# Al4Sb3As (R3m): setting the ionisation energy by thickness of a film with (11-20) faces

For Al4Sb3As (R3m), the ionisation energy depends on thickness of a film with (11-20) faces. Which value gives 5.26 eV, within 0.02 eV? r2SCAN calculations in VASP decide. Only a limited set of settings is available. It consists of 4.3, 6.4, 8.5 and 10.7 Å.

At 10.7 Å, the first run gives 5.17 eV. At the end of the range, the first run gave a value that is too low. That leaves settings on one side only. Next is 6.4 Å, which gives 5.27 eV. Close enough. The target of 5.26 eV is reached, and the search ends after two runs.